The task is to pick out, from 9 crystals that contain molybdenum, a crystal whose maximum zone-centre phonon frequency without LO shift is 645.49 cm⁻¹ within 10.00 cm⁻¹. Each candidate is calculated in turn with PBEsol, using VASP 6.6.1.

Earlier calculations give the volume per atom for every candidate, as follows:

```
candidate         volume per atom (Å³)
AgMo (Pmma)                      15.79
AlMoN2 (P-3m1)                    9.11
Hf3MoN4 (P-6m2)                  10.93
MgZnMo2O8 (P2)                   10.85
TiMoN (R3m)                      11.96
MnAl2Mo3 (P4mm)                  14.27
ZrMoN2 (P4/mmm)                  10.83
MoO3 (ReO3 type)                 13.61
TiMoCN (P3m1)                    10.02
```

For crystals that contain molybdenum, earlier results suggest that the volume per atom and the maximum zone-centre phonon frequency without LO shift mostly move in opposite directions: a larger volume per atom tends to mean a lower maximum zone-centre phonon frequency without LO shift. I chose the candidates with this in mind.

The first candidate was MnAl2Mo3, with a maximum zone-centre phonon frequency without LO shift of 355.14 cm⁻¹. The value is too low, so the next choice was Hf3MoN4, whose volume per atom is smaller at 10.93 Å³. It came out at 644.94 cm⁻¹. Since that is close enough to 645.49 cm⁻¹, this crystal is the one the search was meant to find, and the search ends after two runs.